Among 13 crystals of space group Pm, one with a minimum direct gap of 0.4 eV, within 0.1 eV, is sought. Calculations use PBE in SIESTA 5.4.2, one candidate per run. Geometries come from an earlier relaxation with PBEsol. The candidates, with their known mean atomic mass:

```
candidate      mean atomic mass (u)
Sc3AlO6                       25.78
Hf2SiGeO8                     48.81
WSnO5                         54.65
Y2GaBN4                       39.30
Mg2Hg2TeSe3                  101.79
SiC2N4                        15.45
MgCdCu4Si2Se8                 67.43
K2TaNbO6                      44.80
Cd8Se7S                       92.76
Si5PbN8                       32.83
SiGeSnN4                      39.35
Si5GeN8                       23.22
Sc4Al3GaN8                    27.66
```

For crystals of space group Pm, earlier results link a higher mean atomic mass to a smaller minimum direct gap in most cases. This trend guides which candidate comes next.

Candidate one, Cd8Se7S, yields 0.8 eV. The result is above target. Next is Mg2Hg2TeSe3, with a higher mean atomic mass of 101.79 u, giving 0.4 eV. The target is met within the tolerance, and this crystal ends the search.